Searching crystals that contain calcium for a chosen volume per atom

The goal here is to find, among 11 crystals that contain calcium, a crystal with a volume per atom of 47.41 Å³, within 0.60 Å³. Each candidate is calculated separately with PBE in SIESTA. The table below lists the mean atomic mass of each candidate, which is already known.

```
candidate           mean atomic mass (u)
SrCaF4 (R-3m)                      33.95
Ca2ZrHfO6 (P4/mmm)                 44.59
BaCaTiNbO6 (Pmmm)                  41.42
Ca2Cu3O5 (Immm)                    35.08
CaCu5 (P6/mmm)                     59.63
CaNb2PbO6 (P4/mmm)                 52.91
Ca2AgBiO4 (Pmc2_1)                 57.63
Ca2VFeO6 (P4/mmm)                  28.29
CaTi2O4 (Cmcm)                     28.54
BaCaAsI (Pmm2)                     94.81
SrCaS2 (P4/mmm)                    47.95
```

We can narrow the search with a trend seen in earlier results for crystals that contain calcium: those with a higher mean atomic mass mostly also have a larger volume per atom.

For Ca2Cu3O5, the first candidate, the calculated volume per atom is 11.76 Å³.

The value falls short of the target, so we go to a higher mean atomic mass. For BaCaAsI (mean atomic mass 94.81 u), the result is 47.05 Å³.

With a result this close to 47.41 Å³, this crystal is the answer, found after two runs.